For InAg2 (Cm), the biaxial strain in the (001) plane is sought at which the volume per atom equals 19.424 Å³ within 0.020 Å³. All runs use MACE-MPA-0 in MACE. Calculations are available only at the following settings: -2.4, -1.2, 0 and +1.2 %.

The search begins at +1.2 %, with a result of 19.886 Å³. So far the result is too high, and stretching a crystal usually gives it more volume. The search therefore moves to 0 %, which gives 19.721 Å³. Drawing a straight line through the two latest results puts the target near -2.2 %. At -2.4 %, the nearest setting, the result is 19.421 Å³. That result meets the target of 19.424 Å³ within the tolerance, so no further runs are needed.